Using r2SCAN in the unnamed plane-wave code, we calculate the maximum zone-centre phonon frequency without LO shift of 10 crystals of space group P3m1 one at a time until one comes to 255.6 cm⁻¹, within 10.0 cm⁻¹. The following table summarises what earlier calculations tell us about the mean nearest-neighbour distance of each candidate.

| candidate | mean nearest-neighbour distance (Å) |
|---|---|
| Al6SbAs4P | 2.46 |
| Zn3TeS2 | 2.38 |
| Al2SbP | 2.46 |
| TaWMoP3 | 2.47 |
| Ga4Sb3As | 2.58 |
| Ge9Sn4C3 | 2.25 |
| YScGaN3 | 2.25 |
| Al2CuRh | 2.51 |
| MgSnN2 | 2.04 |
| TiWN | 2.09 |

Within crystals of space group P3m1, earlier results show the mean nearest-neighbour distances and maximum zone-centre phonon frequencies without LO shift mostly moving in opposite directions, with a larger mean nearest-neighbour distance usually meaning a lower maximum zone-centre phonon frequency without LO shift. This is what guides our choice. We start with MgSnN2, which gives 676.1 cm⁻¹. To bring the result down, we choose Ga4Sb3As, whose mean nearest-neighbour distance is larger at 2.58 Å. The calculation gives 249.7 cm⁻¹. So this is the crystal in question, and no further candidates need to be checked.